The question is which of 12 sheets that contain selenium has an interlayer binding energy of 0.288 J/m², within 0.010 J/m². I calculated the interlayer binding energy for one candidate at a time, with MACE-MPA-0+D3(BJ) in MACE 0.3.16. Each candidate's layer spacing is known from earlier calculations, as follows:

\begin{tabular}{lrr}
\hline
candidate & form & layer spacing (Å) \\
\hline
BiSbTe2Se & turned 180°, Te over Sb & 10.096 \\
Ga2TeSe & parallel, Te over Ga & 8.091 \\
InSe & turned 180°, Se over In & 8.606 \\
WTeSe & turned 180°, Se over a hollow & 6.571 \\
WSeS & parallel, S over W & 6.241 \\
BiSbTeSe2 & turned 180°, Se over Se & 10.634 \\
GaInSe2 & parallel, Se over Ga & 8.338 \\
MoSe2 & parallel, Se over Mo & 6.523 \\
InSbTe2Se & turned 180°, Te over In & 9.641 \\
Ga2SeS & parallel, S over a hollow & 8.045 \\
GaSe & turned 180°, Se over Ga & 8.135 \\
Sb2Te2Se & parallel, Te over Se & 10.834 \\
\hline
\end{tabular}

Earlier results tell us something about sheets that contain selenium. When the layer spacing is larger, the interlayer binding energy is mostly lower. I relied on that.

The search began with Ga2SeS. That gives 0.310 J/m². That is too high. So the next candidate has a larger layer spacing: GaInSe2, at 8.338 Å. It gives 0.283 J/m². So this is the crystal that meets 0.288 J/m².